Matching a target maximum zone-centre phonon frequency without LO shift among crystals that contain oxygen

This search looked for a crystal among 12 crystals that contain oxygen whose maximum zone-centre phonon frequency without LO shift came to 384.7 cm⁻¹ within 20.0 cm⁻¹, calculating each candidate in turn with PET-MAD-S 1.6 in UPET.

The following table gives the mean nearest-neighbour distance of the candidates, as found in earlier calculations.

| candidate | structure | mean nearest-neighbour distance (Å) |
|---|---|---|
| HfWO5 | I4mm | 1.8598 |
| TaO2F | P4/mmm | 1.9550 |
| CaZnO2 | P-4m2 | 2.0648 |
| HfTiRu2O8 | P2/m | 1.9832 |
| NaCo2AgO4 | C2/m | 2.0389 |
| CaCd3O4 | Pm-3m | 2.3618 |
| TiSnO3 | P2_1/m | 1.8876 |
| ZrWO5 | Pm | 1.8953 |
| WMoO6 | Imma | 1.8023 |
| TiWO5 | Pmn2_1 | 1.7982 |
| TiO2 | fluorite | 2.0781 |
| ZnO | zinc blende | 1.9710 |

Among crystals that contain oxygen, a larger mean nearest-neighbour distance had mostly gone with a lower maximum zone-centre phonon frequency without LO shift in earlier results, and the candidates were chosen accordingly.

The first candidate was TiWO5, with a maximum zone-centre phonon frequency without LO shift of 992.9 cm⁻¹. The result exceeded the target, and TiO2, whose mean nearest-neighbour distance was 2.0781 Å, was chosen for its larger mean nearest-neighbour distance. It gave 588.2 cm⁻¹. A result that high called for a larger mean nearest-neighbour distance. The next candidate, CaCd3O4, with a mean nearest-neighbour distance of 2.3618 Å, gave 398.6 cm⁻¹. This was the crystal that had been looked for, and the search ended.